### Crystals of space group Cc that contain nitrogen screened for density

Among 14 crystals of space group Cc that contain nitrogen, I searched for one with a density of 4.759 g/cm³, within 0.100 g/cm³. The calculations used r2SCAN in VASP, one candidate per run.

Below is the mean atomic mass of each candidate, known before the search.

```
candidate  mean atomic mass (u)
MgInSiN3                   34.9
PNO                        20.3
SbNO                       50.6
YZnSiN3                    37.4
AsNO                       35.0
HfGeN2O                    59.0
GaAl3N4                    25.8
GaIn3N4                    58.8
Si3Ge3N8                   29.6
TiSiN2O                    24.0
Zn2P3C2N                   32.7
TiGeN2O                    32.9
AlIn2N3                    49.8
SiGeN2O                    28.9
```

Earlier results tell us something about crystals of space group Cc that contain nitrogen. When the mean atomic mass is higher, the density is mostly higher too. I relied on that.

GaAl3N4 came first. Its density is 4.030 g/cm³.

The value is too low. Next came TiGeN2O, with a higher mean atomic mass of 32.9 u. That gives 3.543 g/cm³.

With TiGeN2O, the rule of thumb failed. Other factors besides mean atomic mass matter here. Since the value lies below the target, I choose a crystal with a higher mean atomic mass. This is AlIn2N3 (49.8 u), which gives 6.058 g/cm³.

The last two results, on a straight line, reach the target at a mean atomic mass near 41.1 u. Among the candidates left, YZnSiN3 is nearest with 37.4 u. It comes out at 5.026 g/cm³.

A straight line through the last two results puts the target at a mean atomic mass of about 34.2 u. MgInSiN3 comes nearest among those left, at 34.9 u. It gives 4.806 g/cm³.

This is the one. The search among the crystals stops here.